Which strain along [11-20] under uniaxial stress gives Ge3Sn (R3m) a uniaxial stress of -2.25 GPa within 0.20 GPa? Calculations with GFN1-xTB in tblite answer this. Calculations are available only at -3, -1.5, +1.5 and +3 %.

At +3 %, the first calculation yields 1.84 GPa. The search moves to +1.5 %, because the value is too high and more stretching needs more tensile stress. The result there is 0.98 GPa. The last two runs, joined by a straight line, point to about -4.1 %. At -3 %, the nearest setting available, the result is -2.22 GPa. This is within the tolerance, so the search ends after three runs.